## A search over the pressure for the density of TiVMnFe (P4mm)

Using PET-OMAD-S as run in UPET, calculations are performed for TiVMnFe (P4mm) at several values of the pressure until its density lies within 0.020 g/cm³ of 7.464 g/cm³. Runs can be carried out only at 0, 2.5, 5 and 10 GPa, so the answer has to be found among these settings.

Starting at 10 GPa, the calculation returns 7.626 g/cm³. So far the value is too high. Since pressure raises the density, the next setting should lie on the side that corrects this, and 5 GPa was chosen. It gave 7.468 g/cm³. The value now agrees with the target of 7.464 g/cm³ within the tolerance, and the search is complete after two runs.